Aim: among 9 crystals that contain manganese, find one with a volume per atom of 13.477 Å³, within 0.300 Å³. Candidates are calculated one by one with PBE in VASP 6.6.1.

Below, the mean atomic mass of each candidate, known in advance.

```
candidate   structure  mean atomic mass (u)
Ti2MnCo        P4/mmm                    52
Mn2ZnCdTe4         Pm                   100
MnCd        CsCl type                    84
MnCuAg2        P4/mmm                    84
Na3Mn4Ge4       I-43m                    53
LuMn2Ga2Ni      P-62m                    80
ScMn6P4         P-6m2                    45
MnGe            P2_13                    64
Ho3TmMn8           Cm                    92
```

Earlier results for crystals that contain manganese show that a higher mean atomic mass mostly goes with a larger volume per atom, which guides the choice.

The search starts with MnCd, which gives 17.958 Å³. To come down, the next choice is MnGe, whose mean atomic mass of 64 u is lower. It gives 13.470 Å³. This is the crystal that was wanted, and the search ends.